## Adjusting the strain along [110] under uniaxial stress until Co4Ni5Mo3 (P4/mmm) has the required volume per atom

I looked for the strain along [110] under uniaxial stress at which the volume per atom of Co4Ni5Mo3 (P4/mmm) hits 11.648 Å³ (tolerance 0.006 Å³), using PET-OMat-S in UPET. Runs are only available at -2.25, -1.5, -0.75 and 0 %.

A first run at −2.25 % gives 11.636 Å³. Since stretching a crystal usually gives it more volume and the value so far is too low, −0.75 % is the next setting to try. It gives 11.699 Å³. With the target between the runs at −2.25 % and −0.75 %, the next run is at −1.5 %, giving 11.667 Å³. No setting reaches 11.648 Å³ within the tolerance. −2.25 % and −1.5 % are neighbours and bracket it, but both miss. The closest is −2.25 % with 11.636 Å³, and a straight line between the two results crosses 11.648 Å³ at about −1.96 %.